## Screening of crystals that contain gallium for a target cohesive energy

Among 8 crystals that contain gallium, a crystal with a cohesive energy of 2.548 eV/atom, within 0.020 eV/atom, is sought. Candidates are calculated one after the other with Hartree-Fock in VASP. Before the values were calculated, the structures were relaxed with HSE06.

Known values of the mean atomic mass are available for every candidate, as listed here.

| candidate | structure | mean atomic mass (u) |
|---|---|---|
| Ga2SbP | P-4m2 | 73 |
| GaSb | zinc blende | 96 |
| GaCuS2 | R-3m | 49 |
| GaAgO2 | R-3m | 52 |
| GaP | zinc blende | 50 |
| GaCdAsS | R3m | 72 |
| AgGaS2 | P3m1 | 60 |
| GaCuO2 | R-3m | 41 |

Earlier results for crystals that contain gallium show that those with a higher mean atomic mass mostly have a lower cohesive energy. This trend is used to guide the choice of candidates. A first calculation was made for GaP, giving 2.045 eV/atom. To bring the result up, a candidate with a lower mean atomic mass is needed. The next calculation is for GaCuO2, with a mean atomic mass of 41 u, and gives 2.546 eV/atom. The target of 2.548 eV/atom is met by this crystal, so the search is ended here.